Among 12 crystals with the spinel structure, one was sought with a formation energy of −1.817 eV/atom, within 0.090 eV/atom. The r2SCAN calculations, run in GPAW, took one candidate at a time.

Each candidate's mean atomic mass was already available and is listed below.

```
candidate  mean atomic mass (u)
CuRh2Te4                  111.4
MgSc2Se4                   61.4
Al2CuO4                    25.9
MgSc2S4                    34.6
CuRh2Se4                   83.6
MgAl2O4                    20.3
CaY2Se4                    76.3
MgAl2Se4                   56.3
CdAl2O4                    32.9
CuRh2S4                    56.8
In2CdS4                    67.2
Sc2CdS4                    47.2
```

For crystals with the spinel structure, earlier results suggested that a higher mean atomic mass usually meant a higher formation energy, so the search followed that lead. First came Al2CuO4, and its formation energy turned out to be −2.459 eV/atom. Since the value was below the target, Sc2CdS4 was tried next, with a higher mean atomic mass of 47.2 u. The result was −1.860 eV/atom. With that result, the search had found its crystal after two runs.